Among 10 crystals of space group I-4m2 that contain carbon, I looked for one with a minimum direct gap of 0.26 eV (within 0.06 eV), calculating the candidates one after another with GFN1-xTB in tblite. Earlier calculations already give the mean nearest-neighbour distance for every candidate, as listed here:

| candidate | mean nearest-neighbour distance (Å) |
|---|---|
| Si6GeC7 | 1.942 |
| Si6PbC7 | 1.957 |
| Si4PbC5 | 1.964 |
| Si4GeC5 | 1.944 |
| Si5Ge4C | 2.332 |
| Si2C3 | 1.853 |
| TiSi4C5 | 1.924 |
| ZrSi6C7 | 1.958 |
| Si6SnC7 | 1.938 |
| Si4SnC5 | 1.937 |

Earlier results for crystals of space group I-4m2 that contain carbon show that those with a larger mean nearest-neighbour distance mostly have a smaller minimum direct gap, which helps guide the choice of the next candidate.

For the first candidate, Si6PbC7, the calculated minimum direct gap is 1.87 eV. As the result lies above the target, the search continues with Si5Ge4C, where the mean nearest-neighbour distance is larger at 2.332 Å, and obtains 0.24 eV. That matches the target of 0.26 eV, and the search ends after two runs.